Question: which of 13 films that contain titanium has a work function of 3.807 eV, within 0.050 eV? The work function is calculated for one candidate at a time with PBEsol in VASP 6.6.1. Known values of the mean nearest-neighbour distance, from earlier calculations, are as follows.

```json
[
  {"candidate": "TiCoSi(10-10)", "crystal structure": "P-62m", "film": "5.2 Å", "mean nearest-neighbour distance (Å)": 2.39},
  {"candidate": "Ti3Ag(0001)", "crystal structure": "P6_3/mmc", "film": "4.8 Å", "mean nearest-neighbour distance (Å)": 2.74},
  {"candidate": "TiAl(101)", "crystal structure": "P4/mmm", "film": "6.9 Å", "mean nearest-neighbour distance (Å)": 2.74},
  {"candidate": "TiTaNbC3(110)", "crystal structure": "I4mm", "film": "6.6 Å", "mean nearest-neighbour distance (Å)": 2.12},
  {"candidate": "TiAl3NiPt(010)", "crystal structure": "Amm2", "film": "3.9 Å", "mean nearest-neighbour distance (Å)": 2.50},
  {"candidate": "Ti2Mo2CN(100)", "crystal structure": "Imm2", "film": "6.3 Å", "mean nearest-neighbour distance (Å)": 2.01},
  {"candidate": "Ti2VN3(001)", "crystal structure": "I4/mmm", "film": "18.8 Å", "mean nearest-neighbour distance (Å)": 2.03},
  {"candidate": "TiTaC2(10-10)", "crystal structure": "R-3m", "film": "5.4 Å", "mean nearest-neighbour distance (Å)": 2.01},
  {"candidate": "TiAu2(001)", "crystal structure": "I4/mmm", "film": "16.9 Å", "mean nearest-neighbour distance (Å)": 2.78},
  {"candidate": "ZrTiSi2(100)", "crystal structure": "Pmn2_1", "film": "3.7 Å", "mean nearest-neighbour distance (Å)": 2.50},
  {"candidate": "ZrHf3Ti2N6(100)", "crystal structure": "C2/m", "film": "14.1 Å", "mean nearest-neighbour distance (Å)": 2.14},
  {"candidate": "TiNbAlC(11-20)", "crystal structure": "P-3m1", "film": "7.7 Å", "mean nearest-neighbour distance (Å)": 2.24},
  {"candidate": "TiAlCoCu(110)", "crystal structure": "P4mm", "film": "4.0 Å", "mean nearest-neighbour distance (Å)": 2.39}
]
```

Among films that contain titanium, a larger mean nearest-neighbour distance has mostly gone with a larger work function in earlier results, and the search uses this as a guide.

The first candidate is ZrHf3Ti2N6(100), and its work function comes out as 3.149 eV. Too low. Moving to a larger mean nearest-neighbour distance, the next candidate is ZrTiSi2(100) (2.50 Å), which gives 4.085 eV. Too high. Moving to a smaller mean nearest-neighbour distance, the next candidate is TiCoSi(10-10) (2.39 Å), which gives 3.789 eV. That matches the target of 3.807 eV, and the search ends after three runs.